The aim here is to find the biaxial strain in the (100) plane for which NiPtIr2Si4 (Pm) has a density of 11.495 g/cm³, to within 0.020 g/cm³. Calculations were carried out with CP2K at the PBEsol level. Runs are available at -3, -2, -1 and 0 % and at no other settings.

The initial setting of 0 % results in 11.204 g/cm³. Because stretching a crystal usually lowers its density, a result that is too low points towards −1 %. The calculation at that setting gives 11.347 g/cm³.

The last two values, joined by a straight line, point to about −2.0 %. Since −2 % is the closest available setting, it was used next and gives 11.485 g/cm³. This lies within the tolerance, and the search ends here.

The following table gives every run mentioned above, in the sequence in which the runs were carried out.

| strain (%) | density (g/cm³) |
|---|---|
| 0 | 11.204 |
| −1 | 11.347 |
| −2 | 11.485 |